Ba2LaTaO6 (R-3): the biaxial strain in the (0001) plane needed for a target density

Target: a density of 6.732 g/cm³, within 0.020 g/cm³, for Ba2LaTaO6 (R-3). Setting varied: biaxial strain in the (0001) plane. Method: PBE in the unnamed plane-wave code. Calculations are available only at 0, +1.5, +3 and +4.5 %.

Starting at +1.5 %, the value is 6.857 g/cm³. The value so far is too high. Since stretching a crystal usually lowers its density, the next run uses +4.5 %, which gives 6.600 g/cm³. A straight line through the last two runs reaches the target at about +3.0 %. The nearest available setting, +3 %, gives 6.733 g/cm³. This is within the tolerance, so the search ends.